## Search over pressure for a target density of Si3Ge (P2_1/m)

Runs with r2SCAN in GPAW were carried out on Si3Ge (P2_1/m) to find the pressure that gives a density of 3.27 g/cm³, within 0.01 g/cm³. Runs are possible at 0, 1.5, 3 and 4.5 GPa and at no other settings.

A first run was made at 1.5 GPa, giving 3.18 g/cm³. The result so far is too low. Given that pressure raises the density, the appropriate next setting is 3 GPa, and the value obtained with it is 3.23 g/cm³. According to a straight line through the last two points, the target lies at about 4.2 GPa. A run at the nearest setting, 4.5 GPa, yielded 3.27 g/cm³. The result lies within the tolerance of the target, and no further runs are made. In total, three runs were required.